**Search for a chosen maximum zone-centre phonon frequency without LO shift among crystals of four elements**

Which of 15 crystals of four elements has a maximum zone-centre phonon frequency without LO shift of 647.77 cm⁻¹, within 20.00 cm⁻¹? The maximum zone-centre phonon frequency without LO shift is calculated for one candidate at a time, with PET-OMat-S in UPET 0.3.1.

The following table shows the bulk modulus for each candidate, taken from earlier calculations.

| candidate | structure | bulk modulus (GPa) |
|---|---|---|
| Ti2AlCo2Ir | Amm2 | 174.9 |
| Mg3Cd4Te6Se | Cm | 35.4 |
| CaAl2SiPb | P3m1 | 46.4 |
| Ga3InAsN3 | Cm | 106.4 |
| Zn3Cd2Te2S3 | R3m | 47.8 |
| Co3NiRuSi10 | Cm | 156.5 |
| Ga3InBSb5 | R3m | 47.3 |
| NiPtIr2Ge4 | Pm | 152.7 |
| TiNb2MoN4 | P2/m | 292.3 |
| Al2Ga3InP6 | P-4m2 | 74.5 |
| LaZn2GaAs | P4/nmm | 67.2 |
| Pd2RuMo3Si3 | P3m1 | 168.9 |
| ZrTaNbN3 | Amm2 | 296.4 |
| La2AlBO6 | P4/mmm | 196.9 |
| Li2TiNiS4 | P2/m | 53.0 |

For crystals of four elements, earlier results link a higher bulk modulus with a higher maximum zone-centre phonon frequency without LO shift in most cases. The choice of the next candidate followed this rule.

The search starts with Ti2AlCo2Ir. The result is 371.08 cm⁻¹. This is too low. A crystal with a higher bulk modulus is next. This is TiNb2MoN4, with a bulk modulus of 292.3 GPa. It gives 592.68 cm⁻¹. The result is too low. The next crystal, ZrTaNbN3, has a higher bulk modulus of 296.4 GPa. It yields 641.78 cm⁻¹. This crystal is the one sought. The search needed three runs in total.